Among crystals of four elements, a crystal with the wanted minimum direct gap

Which of these 13 crystals of four elements has a minimum direct gap of 4.3 eV, to within 0.2 eV? We work through them one at a time with r2SCAN in VASP.

Earlier calculations give the mean nearest-neighbour distance for each candidate, as listed below.

<table>
<tr><th>candidate</th><th>structure</th><th>mean nearest-neighbour distance (Å)</th></tr>
<tr><td>GeBi2Te2S2</td><td>Cm</td><td>2.63</td></tr>
<tr><td>Zn2Hg2PbS5</td><td>Imm2</td><td>2.44</td></tr>
<tr><td>TiCu2HgTe4</td><td>I-42m</td><td>2.62</td></tr>
<tr><td>Al2In2Sb3As</td><td>Pmm2</td><td>2.66</td></tr>
<tr><td>LiAgGeS3</td><td>P2_1</td><td>2.28</td></tr>
<tr><td>La2MgGeO6</td><td>P4/mmm</td><td>2.04</td></tr>
<tr><td>BaCaSnO4</td><td>Cmc2_1</td><td>2.17</td></tr>
<tr><td>MgGeSnS3</td><td>P3m1</td><td>2.70</td></tr>
<tr><td>KAs4ClO6</td><td>P6/mmm</td><td>2.06</td></tr>
<tr><td>RbLiSO</td><td>P3m1</td><td>2.12</td></tr>
<tr><td>K2MgC2O6</td><td>R-3m</td><td>1.63</td></tr>
<tr><td>LuBi2IO4</td><td>P4/mmm</td><td>2.43</td></tr>
<tr><td>Mg8TeSe3S4</td><td>P3m1</td><td>2.50</td></tr>
</table>

A useful guide for crystals of four elements: in earlier results, a larger mean nearest-neighbour distance mostly came with a smaller minimum direct gap. We choose candidates with this in mind.

1. First up is GeBi2Te2S2, with a result of 0.4 eV.
2. The result is below the target. We move to a smaller mean nearest-neighbour distance and pick K2MgC2O6 (1.63 Å), which gives 4.8 eV.
3. The result is above the target. We move to a larger mean nearest-neighbour distance and pick La2MgGeO6 (2.04 Å), which gives 3.6 eV.

No crystal was found in this search. The rule we followed, read together with the values calculated so far, puts the mean nearest-neighbour distance of the wanted crystal between 1.63 Å and 2.04 Å. We have no untried candidate in that interval, so the search stops. Of everything computed, K2MgC2O6 came nearest, with 4.8 eV.